**Screening of crystals of space group P4/mmm that contain thallium by elastic constant C33**

This section searches 8 crystals of space group P4/mmm that contain thallium for an elastic constant C33 of 63 GPa, with a tolerance of 1 GPa. Each candidate is calculated in turn with PET-OMAD-S using UPET. Earlier calculations give the formation energy of each candidate, listed in the following table.

```
candidate   formation energy (eV/atom)
Cs2ScTlCl6                      -1.776
LuYTl6                          -0.254
Cs2InTlCl6                      -1.423
CaTl2Sn                         -0.343
Cs2GaTlCl6                      -1.386
InTlSeS                         -0.343
Tl3I2Br                         -0.750
Tl2IBr                          -0.778
```

The choice of candidates is guided by earlier results for crystals of space group P4/mmm that contain thallium, in which a higher formation energy mostly coincides with a higher elastic constant C33.

First, CaTl2Sn is calculated, giving an elastic constant C33 of 55 GPa. To raise the value, the next candidate is LuYTl6, with a higher formation energy of -0.254 eV/atom. Its result is 63 GPa. The crystal therefore meets the requirement, and no further candidate is examined.